## Search over share of Se replaced by Te for a target longitudinal speed of sound of TlBiSe2 (R-3m)

For TlBiSe2 (R-3m), the share of Se replaced by Te was sought at which the longitudinal speed of sound equalled 2.92 km/s to within 0.02 km/s. The longitudinal speed of sound was calculated with PBEsol using VASP. No settings other than 0, 25, 50, 75 and 100 % could be used for the runs.

The first run, at 75 %, gave 2.78 km/s.

The value was below the target. To establish the direction of change, a second run was made at 100 %, and it gave 2.77 km/s.

The direction of the last step was wrong. A run on the other side, at 50 %, gave 2.83 km/s.

Although the previous step moved towards the target, it fell short, and a run at 25 % followed. The result was 2.88 km/s.

The last two results, joined by a straight line, pointed to roughly 5 %. Since 0 % was the nearest available setting, the run was made there, giving 2.98 km/s.

The search therefore found no suitable setting. Of the two neighbouring settings 0 % and 25 %, whose results lay on either side of the target of 2.92 km/s, 25 % was closer, with 2.88 km/s. Linear interpolation gave an estimate of about 15 %.